# The minimum direct gap of films that contain gallium: a search for a target value

Calculations with LDA in SIESTA are used to search 15 films that contain gallium. The target is a minimum direct gap of 2.9 eV, with a tolerance of 0.1 eV. One candidate is calculated at a time.

The table below gives the mean nearest-neighbour distance of each candidate, taken from earlier calculations.

```
candidate,crystal structure,film,mean nearest-neighbour distance (Å)
GaSb(110),zinc blende,12.8 Å,2.63
Ga3As2P(11-20),P3m1,3.9 Å,2.35
Al2Ga2In2As3P3(100),–,"8 Å, P at the surface",2.41
Ga2O3(100),C2/m,11.9 Å,1.86
AlGaAsN(11-20),P3m1,3.5 Å,1.95
Sc2Ga3N5(110),–,"8 Å, Sc at the surface",2.06
Al2Ga2In2Sb3As3(100),–,"8 Å, Sb at the surface",2.51
LiGaO2(010),Pna2_1,9.6 Å,1.83
GaInSb2(11-20),P3m1,11.1 Å,2.67
AlGa2As3(11-20),–,"8 Å, As at the surface",2.43
AlGaInAs3(100),–,"8 Å, As at the surface",2.47
GaAs(110),zinc blende,4.0 Å,2.40
GaCuSe2(110),I-42d,4.0 Å,2.35
GaInTeS(100),Pmn2_1,4.1 Å,2.57
GaInBiSb(11-20),R3m,9.1 Å,2.72
```

Among films that contain gallium, a larger mean nearest-neighbour distance mostly goes with a smaller minimum direct gap. We use this to guide the search. A first calculation, for Ga3As2P(11-20), gives a minimum direct gap of 1.9 eV. The value is too low. A smaller mean nearest-neighbour distance is called for, so AlGaAsN(11-20) comes next (1.95 Å). The result is 2.1 eV. Too low. We move to a smaller mean nearest-neighbour distance and select LiGaO2(010), with 1.83 Å. There the value is 2.9 eV. This crystal meets the requirement, and the search ends.